For Y2MoGeS8 (I-4m2), the biaxial strain in the (001) plane is varied until the band gap reaches 0.569 eV, within 0.005 eV. Each value comes from PBE in SIESTA. Structure relaxation was done earlier, with PBEsol. Only the settings -3, -2, -1 and 0 % are available for runs.

The first run, at −3 %, gives 0.505 eV.

Since the first run already sat at the end of the range and fell short of the target, only settings on one side are left. Next is −1 %: 0.572 eV. The result lies within the tolerance, and the search ends after two runs.